**The minimum direct gap of Mo2SeS3 (single layer) as a function of biaxial strain in its plane**

We look for the biaxial strain in its plane at which the minimum direct gap of Mo2SeS3 (single layer) reaches 1.475 eV, within 0.020 eV, using BLYP in Quantum ESPRESSO 7.5. Structural relaxation was done separately, with r2SCAN. The available settings are -2.4, -1.2, 0, +1.2 and +2.4 %, and runs are limited to these.

We start at 0 % and obtain 1.589 eV. This lies above the target. A second run at +2.4 % sets the direction and gives 1.361 eV. From a straight line through the two latest results, the target should lie near +1.2 %. The closest setting, +1.2 %, gives 1.471 eV. This lies within the tolerance of the target, so the search ends after three runs.